Search over strain along [110] under uniaxial stress for GaAs (zinc blende). Target volume per atom: 22.78 Å³ ± 0.03 Å³. Method rSCAN, program GPAW. Only -2.4, -1.2, 0, +1.2 and +2.4 % are open for calculation.

At 0 % the result is 22.91 Å³.

Current result: too high. Because stretching a crystal usually gives it more volume, -1.2 % is the setting to try next. The run gives 22.76 Å³. That meets the target of 22.78 Å³ within tolerance. Search closed after two runs.